Using VASP at the r2SCAN+D4 level, I search for the biaxial strain in the (0001) plane that brings the in-plane stress of ZnSiN2 (R3m) to -6.748 GPa, with a tolerance of 0.700 GPa. I could only run calculations at -1.5, -0.75, +0.75 and +1.5 %, so the answer is restricted to these settings.

I begin at +0.75 %, where I find 3.228 GPa. At this point my result was too high. It is known that more stretching needs more tensile stress, so the next setting I chose was -1.5 %, and it yielded -6.933 GPa. This matches the target of -6.748 GPa within the tolerance, so I stopped the search after two runs.